To find the thickness of a film with (11-20) faces that brings the mean nearest-neighbour distance of TaNbN2 (P-6m2) to 2.1189 Å within 0.0040 Å, a series of PET-OMat-S calculations was run in UPET 0.3.1. Calculations are, however, available only at 4.5, 6, 7.4 and 8.9 Å, so the answer must be drawn from these settings alone.

The first run, at 6 Å, gives 2.0881 Å. The value falls short of the target. Since one run alone does not reveal the direction of change, a further calculation is performed at 7.4 Å, yielding 2.1170 Å. The target of 2.1189 Å is thereby met to within the tolerance, and the search stops here.